Biaxial strain in the (001) plane and the minimum direct gap of WMoS4 (Pm): locating a target value

We want the minimum direct gap of WMoS4 (Pm) to be 1.614 eV, within 0.002 eV. The question is which biaxial strain in the (001) plane gives this. Calculations with PBE+D3(BJ) in VASP 6.6.1 answer it. A calculation is possible at -1, -0.5, 0, +0.5 and +1 %, but at no other setting.

At -0.5 %, the first calculation gives 1.567 eV. The value is below the target. We do not yet know the direction. A second run at -1 % gives 1.537 eV. The last two runs define a straight line. On it, the target lies at roughly +0.28 %. The closest setting we can use is +0.5 %, which gives 1.614 eV. That is within the tolerance, and no further run is needed.